**Which of the crystals that contain bismuth has the wanted formation energy**

Here the candidates are 12 crystals that contain bismuth, and the target is a formation energy of 0.6058 eV/atom within 0.0800 eV/atom. We compute it with SevenNet-l3i5 in SevenNet 0.13.0 for one crystal at a time.

As a guide we use the mean atomic mass, known for all candidates and listed below.

```
candidate      structure  mean atomic mass (u)
NbBiSb2O10            Pm                  50.4
HfCoBi      half-Heusler                 148.8
NbBiO4             I-4m2                  61.0
Ga4BiN3            P-4m2                  66.2
ScBiO3              P3m1                  60.4
Bi2TeCl2O          P-4m2                 105.4
MnCoBi2Sb2            Pm                 129.2
Mn2Cu2BiAs          P4mm                  86.8
KCuBi2O6             R32                  61.7
GaPd3BiS2           R-3m                  94.6
PtBi2               P31m                 204.3
CdBiO3                R3                  73.9
```

In earlier work on crystals that contain bismuth, crystals with a higher mean atomic mass mostly had a higher formation energy. We rely on this trend, within crystals that contain bismuth, to pick the next candidate.

For MnCoBi2Sb2, the first crystal we calculate, the formation energy is 0.0135 eV/atom. With the value too low, the next choice is HfCoBi, which has a higher mean atomic mass of 148.8 u and gives 0.5929 eV/atom. The search ends here, since this is the crystal we wanted.